At what pressure does the lattice parameter a of Sn3PbS4 (R-3m) reach 4.0512 Å, within 0.0060 Å? Calculations with PBE in CP2K are used to answer this. Calculations are available only at 0, 1.5, 3, 4.5 and 6 GPa.

A first calculation at 1.5 GPa gives 4.1400 Å.

It is known that pressure usually shortens the lattice parameters. With the value so far too high, the search moves to 3 GPa, which yields 4.1067 Å.

Drawing a straight line through the last two results gives about 5.5 GPa for the target. We use 6 GPa, the nearest available setting, and obtain 4.0486 Å.

This meets the target of 4.0512 Å within the tolerance, and no further runs are needed.

The complete sequence of runs described above is given in the following table.

```
pressure (GPa)   a (Å)
1.5             4.1400
3               4.1067
6               4.0486
```